Tuning ZnCd2Te2Se (Imm2) to a chosen density by varying the biaxial strain in the (100) plane

Our aim is a density of 5.422 g/cm³ for ZnCd2Te2Se (Imm2), within 0.010 g/cm³. The setting to vary is the biaxial strain in the (100) plane, and each run is an r2SCAN calculation in VASP. Runs can be done at 0, +1, +2 and +3 %, but not at any setting in between or beyond.

The search begins at 0 %, with a result of 5.619 g/cm³. Physics helps here: stretching a crystal usually lowers its density. As the current value is too high, we move to +1 %. The result is 5.556 g/cm³. From a straight line through the two latest results, the target should be reached at about +3.1 %. Running at +3 %, the nearest option, gives 5.426 g/cm³. This lies within the tolerance, and we stop here after three runs.

For reference, here are all the runs in the order they were carried out.

| strain (%) | density (g/cm³) |
|---|---|
| 0 | 5.619 |
| 1 | 5.556 |
| 3 | 5.426 |